The target is a band gap of 1.62 eV for Sc2Al2In3N7 (R3m), within 0.01 eV, and the setting to be found is the strain along [0001] under uniaxial stress. All runs use PBEsol in VASP 6.6.1. Calculations can be run only at the following settings: 0, +0.5, +1 and +1.5 %.

At 0 %, the first calculation gives 1.67 eV. The starting setting sat at the edge of what is available, and the value it produced is too high. That leaves only settings on one side. Running +1 % next gives 1.57 eV.

A linear estimate from the last two runs puts the target at about +0.50 %. We run the nearest available setting, +0.5 %, and get 1.62 eV. The value falls within the tolerance of the target, which completes the search in three runs.